### Dependence of the Fermi velocity of NiB (Cmcm) on pressure

Calculations with LDA (VWN) in FLEUR MaX-R8.1 serve to find the pressure that brings the Fermi velocity of NiB (Cmcm) to 4.94 ×10⁵ m/s, to within 0.01 ×10⁵ m/s. Before these calculations, the geometries were relaxed with PBEsol. Calculations are available only at 0, 3, 6, 9 and 12 GPa, so the answer must be chosen from these settings.

A first calculation at 3 GPa yields 4.84 ×10⁵ m/s.

The value is below the target. As a single point gives no direction, the next run is at 6 GPa, which yields 4.89 ×10⁵ m/s.

A linear estimate from the last two results puts the target at about 9.0 GPa, so the run is made at 9 GPa, the closest setting available, and gives 4.94 ×10⁵ m/s.

With this result inside the tolerance, the search stops.

A complete list of the runs, in the order they were made, appears in the table below.

| pressure (GPa) | mean Fermi velocity (×10⁵ m/s) |
|---|---|
| 3 | 4.84 |
| 6 | 4.89 |
| 9 | 4.94 |